The question addressed here is which share of Se replaced by S brings the volume per atom of ZrSn3Se8 (P-3m1) to 24.42 Å³, to within 0.20 Å³, and it is answered by a series of r2SCAN+D3(BJ) calculations with VASP. Within the present set of calculations, the setting can take only the values 0, 12.5, 62.5, 75 and 100 %, and values in between are not accessible.

A first calculation at 0 % gives a value of 26.22 Å³. With the first run placed at the outermost setting and its result above the target, every remaining candidate lies on one side. The next step is 12.5 %, and it gives 25.91 Å³. The linear estimate from the last two runs places the target at roughly 73 %, so the next run is made at 75 %, the nearest setting available. It gives 23.84 Å³. Drawing a straight line through the two most recent results, we estimate that the target is reached near 57 %. We therefore run at 62.5 %, the closest available setting, and obtain 24.30 Å³. The result therefore agrees with the target of 24.42 Å³ within the tolerance, and no further runs are needed.